Screening crystals of three elements by mean nearest-neighbour distance

The task is to find, among 10 crystals of three elements, a crystal with a mean nearest-neighbour distance of 2.838 Å, to within 0.030 Å. Each candidate is calculated separately with SevenNet-l3i5 in SevenNet 0.13.0.

The following table gives the known mean atomic mass for each candidate.

| candidate | mean atomic mass (u) |
|---|---|
| ZnSnAs2 (I-42d) | 83 |
| MgSiN2 (Pna2_1) | 20 |
| HfTiSi4 (Amm2) | 56 |
| Li3SbO3 (I-43m) | 27 |
| InIrO4 (I4_1md) | 62 |
| ScVNi2 (P4/mmm) | 53 |
| Pt7Si2Ge2 (P3m1) | 142 |
| HfSi2N4 (Cc) | 42 |
| TaSbO5 (Amm2) | 55 |
| AgPd2Sn (Heusler) | 110 |

Earlier results for crystals of three elements show that those with a higher mean atomic mass mostly have a larger mean nearest-neighbour distance. This guides the choice of the next candidate.

For ZnSnAs2, the first candidate, the calculation gives 2.541 Å. This is too low, so the next candidate has a higher mean atomic mass: AgPd2Sn, with 110 u. It gives 2.819 Å. This crystal meets the target of 2.838 Å, and the search stops here.